Which of 8 crystals of space group P-43m that contain carbon has a mean nearest-neighbour distance of 1.80 Å, to within 0.01 Å? Calculations with LAK in VASP 6.6.1, one candidate at a time, answer this. The table below gives the mean atomic mass of each candidate, which is already known.

| candidate | mean atomic mass (u) |
|---|---|
| Si3SnC4 | 31.4 |
| Si3C5 | 18.0 |
| SiSn3C4 | 54.0 |
| GeC7 | 19.6 |
| Sn3C5 | 52.0 |
| SnC7 | 25.3 |
| Ge3C5 | 34.7 |
| SiC7 | 14.0 |

Among crystals of space group P-43m that contain carbon, a higher mean atomic mass has mostly gone with a larger mean nearest-neighbour distance in earlier results. We use this to choose the next candidate. The search begins with Sn3C5, giving 1.89 Å. This is above the target, so we move to a crystal with a lower mean atomic mass, namely Ge3C5 (34.7 u), which gives 1.80 Å. That matches the target of 1.80 Å, and the search stops after two runs.